Which of 13 crystals that contain rhodium has a transverse speed of sound of 2.872 km/s, within 0.030 km/s? To answer this, the transverse speed of sound is calculated for one candidate at a time with PET-OMAD-S in UPET 0.3.1. The table below gives the volume per atom of each candidate, taken from earlier calculations.

```
candidate	structure	volume per atom (Å³)
AgRh3	Cu3Au type	14.183
AlRh	NiAs type	13.830
Sc3RhRu2	P-3m1	15.906
Na2LiRh3O6	C2/m	10.339
TaNbRh6	P4/mmm	14.195
Al3Co2Rh	P-3m1	11.924
RhTe	NiAs type	19.689
PdRh3	Cu3Au type	13.733
Al6RhIr	P-6m2	14.256
CuRh3	P-6m2	13.074
ZnRh	CsCl type	13.112
LiAl2Rh	Heusler	13.346
PtRh3	Cu3Au type	13.835
```

In earlier results for crystals that contain rhodium, a lower transverse speed of sound was mostly found where the volume per atom was larger. This relation, limited to crystals that contain rhodium, is used to select candidates.

The search starts with RhTe, which gives 1.944 km/s.

The value is too low. A crystal with a smaller volume per atom is taken next, Sc3RhRu2 (15.906 Å³), and gives 2.793 km/s.

Since the result falls short of the target, Al6RhIr is chosen next for its smaller volume per atom of 14.256 Å³. Its value is 2.609 km/s.

This goes against the rule of thumb: Al6RhIr lies further from the target, showing that volume per atom is not the whole story. The search goes on. Since the result falls short of the target, CuRh3 is chosen next for its smaller volume per atom of 13.074 Å³. Its value is 3.114 km/s.

On a straight line through the two latest results, the target corresponds to a volume per atom of about 13.640 Å³. Among the remaining candidates PdRh3 is nearest, with 13.733 Å³. Its value is 3.237 km/s.

With PdRh3 the result moves the wrong way, so the volume per atom is only a rough guide. The search continues from here. Since the result exceeds the target, AgRh3 is chosen next for its larger volume per atom of 14.183 Å³. Its value is 2.847 km/s.

The crystal sought has therefore been found, after six runs.